### Using the pressure to reach a target mean nearest-neighbour distance for Sr2ZrTiO6 (I4/m)

Suppose we need the mean nearest-neighbour distance of Sr2ZrTiO6 (I4/m) to be 2.1074 Å, to within 0.0010 Å. At which pressure does that happen? Calculations with rigid-ion Morse in LAMMPS can tell us. You cannot pick any value you like here. Runs are possible at 0, 1.5, 3 and 6 GPa, and at no other settings.

As a first run, we take 0 GPa. This gives 2.1237 Å.

So far the value is too high. Since pressure usually brings the atoms closer together, the next setting should lie on the side this points to, so we try 3 GPa. It gives 2.1080 Å. Since this lies within the tolerance, no further runs are needed.